For PdPtSi2 (Pmn2_1), the aim is a density of 9.806 g/cm³ within 0.020 g/cm³. The biaxial strain in the (010) plane is varied, and each setting is calculated with r2SCAN in VASP. Only the settings -1, 0, +1 and +2 % were available for the runs.

Starting at 0 %, we obtain 9.934 g/cm³.

Because stretching a crystal usually lowers its density, a result that is too high tells us which side of the range to try next. We therefore choose +1 % and obtain 9.815 g/cm³. Since this matches the target of 9.806 g/cm³ within the tolerance, no further runs are needed.